Using VASP with PBE, we search for the strain along [001] under uniaxial stress at which the volume per atom of ZrH2 (I4/mmm) equals 9.16 Å³ within 0.01 Å³. The set of available settings is limited to -3.6, -2.4, -1.2 and 0 %.

The first run, at 0 %, gives 9.20 Å³. At this stage the value is too high. We know that stretching a crystal usually gives it more volume, so we move to -2.4 % and obtain 9.11 Å³. A straight line through the last two runs reaches the target at about -1.1 %. The nearest available setting is -1.2 %, which gives 9.16 Å³. As this falls within the tolerance, we stop the search, having made three runs in total.